We look for the biaxial strain in the (0001) plane that gives Si (R-3) a mean nearest-neighbour distance of 2.3658 Å, within 0.0020 Å. Each run is a SCC-DFTB calculation in DFTB+ 25.1. Runs were possible at a fixed set of settings only. These were -2, -1, 0, +1 and +2 %.

The search begins at -2 %, with a result of 2.3526 Å. The current value is too low. Here the physics helps, since stretching a crystal usually moves its atoms apart. The next setting is therefore -1 %. It gives 2.3666 Å. The target is reached, and the search ends after two runs.